Here the task is to find, among 10 crystals of space group Cccm, a crystal whose maximum zone-centre phonon frequency without LO shift is 231.4 cm⁻¹, with a tolerance of 7.0 cm⁻¹. Each candidate is calculated separately with PET-OMat-S, running UPET. What I have to start with is the mean atomic mass of each candidate, listed below.

```
candidate  mean atomic mass (u)
BaGa2Te4                    112
LiAl4Au                      52
Al4AuPd                      69
MgGa2S4                      42
CaGa2Te4                     99
Al4AgAu                      69
Ga2CdS4                      54
Al4NiAu                      61
Al4AuPt                      83
Ga2PbTe4                    122
```

Among crystals of space group Cccm, a higher mean atomic mass has mostly gone with a lower maximum zone-centre phonon frequency without LO shift in earlier results, so I let that steer the search.

1. For BaGa2Te4, the first candidate, I find 223.3 cm⁻¹.
2. Too low, then. I move to CaGa2Te4, whose mean atomic mass is lower at 99 u, and get 226.7 cm⁻¹.

The result lies within the tolerance of the target, which makes this the crystal I wanted.